**Matching a wanted density within crystals of space group P-62m that contain germanium**

The target is a density of 9.6 g/cm³, within 0.2 g/cm³. The candidates are 10 crystals of space group P-62m that contain germanium. Each is calculated in turn with PBE in VASP 6.6.1.

Below, each candidate appears with its known mean atomic mass.

```
candidate    mean atomic mass (u)
La10Si3Ge3                 105.70
Hf3Co3Si2Ge                 93.45
Co6Si2Ge                    53.60
Ti3Pd3Si2Ge                 65.74
SrLi2HfGe2                  70.88
HfRhGe                     118.01
PdIrGe                     123.76
Zr3Co3Si2Ge                 64.36
Ti3Co3Si2Ge                 49.91
CoPdGe                      79.33
```

Among crystals of space group P-62m that contain germanium, a higher mean atomic mass mostly goes with a higher density. Earlier results show this. We use it to pick the next candidate. First candidate: Ti3Pd3Si2Ge, with a density of 7.1 g/cm³. This is too low. So a crystal with a higher mean atomic mass comes next. That is Hf3Co3Si2Ge, with a mean atomic mass of 93.45 u. It gives 10.5 g/cm³. The linear estimate from the last two results is a mean atomic mass of about 86.11 u. The closest remaining candidate is CoPdGe, with 79.33 u. Its result is 9.6 g/cm³. This crystal meets the target of 9.6 g/cm³. The search stops here.